Pressure and the band gap of Li2TiPbO4 (I-4m2)

Calculations with PBE in VASP 6.6.1 show at which pressure the band gap of Li2TiPbO4 (I-4m2) comes to 0.190 eV, within 0.009 eV. We can compute results at 0, 2, 4 and 6 GPa, and at no other setting.

The first run, at 0 GPa, gives 0.374 eV.
The search started from an extreme setting. That run gave a value that was too high. All remaining settings therefore lie on one side. The next choice was 2 GPa, which gave 0.314 eV.
Drawing a straight line through the last two results gives about 6.1 GPa. The run at 6 GPa, the nearest setting, yields 0.189 eV.
This matches the target within the tolerance, so the search ends after three runs.

Each run is listed in the table below, in sequence.

| pressure (GPa) | band gap (eV) |
|---|---|
| 0 | 0.374 |
| 2 | 0.314 |
| 6 | 0.189 |